Goal of this workflow: among 12 crystals of two elements, find one whose elastic constant C11 is within 10.0 GPa of 167.4 GPa. The candidates are calculated one at a time in GPAW at the PBE level.

Earlier calculations give the volume per atom of all candidates, collected in the following table.

```
candidate,structure,volume per atom (Å³)
K3Bi,P6_3/mmc,46.0
SrGe2,I4/mmm,29.7
LuHg,CsCl type,24.5
Ti3Au,Cu3Au type,16.9
YHg,CsCl type,26.0
Sr7Ca,Fm-3m,53.1
LuAl3,Cu3Au type,18.4
BaCl2,fluorite,33.6
ZnPt,P4/mmm,14.6
TiN,rock salt,9.6
LiAl3,I4/mmm,16.5
MnRh,CsCl type,14.0
```

In earlier results for crystals of two elements, the elastic constant C11 was mostly lower where the volume per atom was larger. We use that to pick the next candidate. We start with SrGe2, which gives 38.6 GPa. That is too low, so we move to a crystal with a smaller volume per atom: LuAl3, at 18.4 Å³. It gives 161.2 GPa. So LuAl3 is the crystal we were looking for, with a value of 161.2 GPa, found in two runs.